To find the biaxial strain in the (010) plane that brings the volume per atom of GeSn5 (Cm) to 32.64 Å³ (within 0.03 Å³), I ran a series of GFN1-xTB calculations in tblite. My runs are limited to 0, +1.2, +2.4 and +3.6 %, with nothing in between.

At 0 % the first calculation gives 32.15 Å³. So far the value is too low. We know that stretching a crystal usually gives it more volume, so the next setting I tried was +1.2 %. It gave 32.42 Å³. Fitting a straight line to the last two points puts the target near +2.2 %, so I ran the closest available setting, +2.4 %, and got 32.64 Å³. That falls inside the tolerance, and the search took three runs in total.